## Finding the right electron affinity among films that contain magnesium

This section looks for a crystal among 9 films that contain magnesium whose electron affinity is 3.951 eV, give or take 0.020 eV. Candidates are calculated one by one with PBE+D3 in CP2K. The crystal structures had been relaxed beforehand with PBE. Each candidate's band gap has been calculated before, and the values are gathered here.

```
candidate	crystal structure	film	band gap (eV)
Mg2PBr(11-20)	R3m	12.7 Å	0.90
LiMgH3(11-20)	R3c	9.9 Å	3.13
Mg5CdO6(100)	C2/m	9.2 Å	0.95
MgZnO2(10-10)	R-3m	3.5 Å	1.36
MgSnO2(100)	P4/nmm	6.2 Å	1.80
MgTe(10-10)	wurtzite	12.0 Å	2.33
MgZn3O4(11-20)	P3m1	4.9 Å	1.88
MgCdSe2(11-20)	P3m1	8.6 Å	2.10
Mg3Zn2O5(100)	C2/m	8.7 Å	0.00
```

Earlier results for films that contain magnesium show that those with a larger band gap mostly have a smaller electron affinity, which helps guide the choice here.

We begin with MgZnO2(10-10), whose electron affinity comes out as 4.208 eV.

Since the result is above the target, the next candidate should have a larger band gap. We pick MgZn3O4(11-20) (1.88 eV), which gives 4.048 eV.

From a linear estimate based on the last two results, the target lies at a band gap of about 2.20 eV. Among those left, MgCdSe2(11-20) is nearest (2.10 eV) and gives 3.953 eV.

That settles it: this is the crystal the search set out to find.